Using PBE in VASP 6.6.1, we calculate the band gap of 14 crystals that contain yttrium one after the other until one reaches 1.760 eV within 0.100 eV. For each candidate, the formation energy is already known from previous calculations. The table collects these values.

```
candidate,structure,formation energy (eV/atom)
LiYF4,R-3m,-3.62
YScAl3GaN6,C2,-1.09
YAl3,Fm-3m,-0.08
KYPt2P2,Pmm2,-0.85
LuYIr6B2C2,P-6m2,-0.29
La2YScO6,P-3m1,-3.16
LaYRu4P4,C2/m,-1.03
YGa3,Cu3Au type,-0.53
YReSi,P4/nmm,-0.49
YAlIn2N4,P3m1,-0.57
Y2ScAlN4,P4mm,-1.46
Y3ScAl6In2N12,P31m,-1.02
YAl3N4,Cm,-1.25
YScAlInN4,Pm,-0.99
```

The choice of the next candidate follows a trend seen in earlier results for crystals that contain yttrium: a higher formation energy mostly comes with a smaller band gap.

For LiYF4, our first candidate, the calculation yields 6.804 eV.

We are above the target and move to YScAlInN4, whose formation energy of -0.99 eV/atom is higher. This gives 1.381 eV.

Drawing a straight line through the two latest results, we expect the target at a formation energy of roughly -1.17 eV/atom. YScAl3GaN6, with -1.09 eV/atom, lies nearest among the rest. It yields 1.765 eV.

The result meets the target of 1.760 eV, so this crystal is the one sought.